Calculations with PBE+D3 in CP2K search 10 crystals that contain indium for an effective hole mass of 1.416 mₑ, within 0.030 mₑ. One candidate is calculated at a time. All structures were first relaxed with PBE+D3(BJ). The values were then calculated on these structures.

The table lists the candidates with their band gap. The values come from earlier calculations.

| candidate | structure | band gap (eV) |
|---|---|---|
| Al2In4Se3S3 | Cm | 1.3 |
| GaInSeS | R3m | 0.8 |
| Ga5In3TeSe7 | Cm | 0.4 |
| In2SeS | R3m | 0.5 |
| Ga3InSe4 | P3m1 | 0.5 |
| Ga2In4Se3S3 | Cm | 1.1 |
| Ga3InSe4 | Cm | 0.5 |
| InClO | Pmmn | 2.4 |
| GaIn3Se4 | Pm | 0.3 |
| GaInSe2 | R3m | 0.3 |

For crystals that contain indium, earlier results link a larger band gap with a larger effective hole mass in most cases. The choice of the next candidate followed this rule.

The first calculation, for GaIn3Se4, gives 0.115 mₑ.

This lies below the target. A larger band gap is needed. InClO has 2.4 eV and gives 1.401 mₑ.

This crystal is therefore the one sought.